**Finding the share of As replaced by Sb at which Be2SiSnAs4 (I-4) reaches a target longitudinal speed of sound**

The aim is to find the share of As replaced by Sb at which Be2SiSnAs4 (I-4) has a longitudinal speed of sound of 4.818 km/s, to within 0.050 km/s. The runs use r2SCAN in VASP. The available settings are 0, 25, 50, 75 and 100 %, and no others.

We start at 50 % and get 5.017 km/s.

The value is above the target. To see which way the setting acts, we try 75 % and get 4.787 km/s.

Close enough to the target of 4.818 km/s. The search ends after two runs.

For exactly 4.818 km/s, interpolation between the runs gives roughly 71.6 %.